Which thickness of a film with (10-10) faces brings the band gap of AlAs (wurtzite) to 1.92 eV, give or take 0.01 eV? The calculations below, done with r2SCAN in GPAW, settle it. Keep in mind that calculations could only be done for 3.5, 7, 10.5 and 14 Å.

First try: 7 Å, which gives 1.95 eV.

Since the value is too high and a single point gives no direction, I tried 14 Å next, which gives 1.83 eV.

The runs at 7 Å and 14 Å fall on either side of the target. Going to 10.5 Å, between the two, gives 1.93 eV.

With that, the target is met within tolerance and no further runs are needed.